## Selecting from crystals of space group R-3 that contain oxygen for a required band gap

Among 12 crystals of space group R-3 that contain oxygen, we search for one whose band gap is 1.686 eV within 0.100 eV. The candidates are calculated one by one with mBJ, using VASP 6.6.1. We took the structures as relaxed with PBE and did not relax them again.

For every candidate we already know the mean atomic mass, as listed below.

```
candidate   mean atomic mass (u)
LiNbO3                        30
TaNbH2O6                      37
Li16Sb2N8O                    18
Na2TaNbO6                     42
NaSbO3                        39
TaPb2BiO6                     90
Al3GaO6                       25
Al2O3                         20
NaLiN2O6                      15
Li16Ta2N8O                    22
MnSnO3                        44
La2SnPbO6                     70
```

In crystals of space group R-3 that contain oxygen, as earlier results show, the band gap mostly decreases as the mean atomic mass becomes higher. This served as our guide in the search.

First we calculate TaNbH2O6 and obtain 3.003 eV.

Too high, so we move to a higher mean atomic mass. The candidate MnSnO3 has 44 u and gives 1.630 eV.

This is the crystal we were looking for, so the search ends here.